Matching a required minimum direct gap among crystals that contain arsenic

Goal: a minimum direct gap of 1.0 eV, within 0.1 eV, among 9 crystals that contain arsenic. Candidates are run singly with G0W0@PBEsol in VASP. Crystal structures were relaxed beforehand with PBE. Mean atomic mass is already known for each candidate:

| candidate | mean atomic mass (u) |
|---|---|
| Ga3AlAs4 (Pm) | 67.0 |
| Ga2AsP (Cm) | 61.3 |
| Al2AsP (P3m1) | 40.0 |
| AlAs (zinc blende) | 51.0 |
| Al3BAs4 (P-43m) | 48.9 |
| AlGa2As2P (I-4m2) | 57.9 |
| Ca2Li2SbAs (P4mm) | 48.5 |
| GaAlAs2 (P3m1) | 61.6 |
| AlIn2As2P (Cm) | 72.9 |

The choice is guided by earlier results for crystals that contain arsenic: where the mean atomic mass is higher, the minimum direct gap is mostly smaller.

First run: GaAlAs2, giving 1.3 eV.

Ga3AlAs4 follows, chosen for its higher mean atomic mass of 67.0 u. Result: 1.0 eV.

The target is met within the tolerance, and this crystal ends the search.